We are looking for a refractive index of 1.969, within 0.040, among 13 crystals of three elements. The refractive index is calculated for one crystal at a time, with PBEsol in VASP 6.6.1. From earlier calculations we already know the band gap of every candidate:

```
candidate         band gap (eV)
CsK3Br4 (Pm-3m)           3.996
NaH2N (Fddd)              1.859
KBrO3 (P2_1/m)            4.233
Be4Te3Se (P-43m)          1.809
BPO4 (I-4)                7.307
CsAlS2 (Fd-3m)            1.879
SrCdF4 (P4/nmm)           3.690
Rb3BrCl2 (P-3m1)          4.425
Cs2BrCl (R-3m)            4.500
Mg4SeO3 (Pm-3m)           3.116
PbTiO3 (I4/mcm)           1.486
LiNO3 (R-3c)              3.034
Sr2PCl (R-3m)             1.325
```

For crystals of three elements, earlier results show the band gap and the refractive index mostly moving in opposite directions, so a larger band gap suggests a lower refractive index. That guides our choice.

We start with Be4Te3Se, which gives 2.694. Too high a result points to a larger band gap, and Rb3BrCl2, at 4.425 eV, is calculated next, yielding 1.570. The last two results define a straight line that meets the target at a band gap of around 3.496 eV. The nearest remaining crystal is SrCdF4 (3.690 eV), which gives 1.601. This is too low, so a crystal with a smaller band gap is chosen next: CsAlS2, with a band gap of 1.879 eV. It gives 1.981. This crystal fits the target, and the search is done.